Finding the biaxial strain in the (001) plane at which AlGaAsP (Pmm2) reaches a target volume per atom

The question here is at which biaxial strain in the (001) plane the volume per atom of AlGaAsP (Pmm2) reaches 21.40 Å³, within 0.02 Å³, and we answer it with PBEsol calculations in VASP 6.6.1. Now, runs can be done at -0.5, 0, +0.5 and +1 %, but not at any other setting.

Our opening run at 0 % yields 21.51 Å³.

The value so far is too high, and since stretching a crystal usually gives it more volume, the next setting to try is -0.5 %, which gives 21.40 Å³.

So we have hit the target of 21.40 Å³ within the tolerance, and it took two runs in total.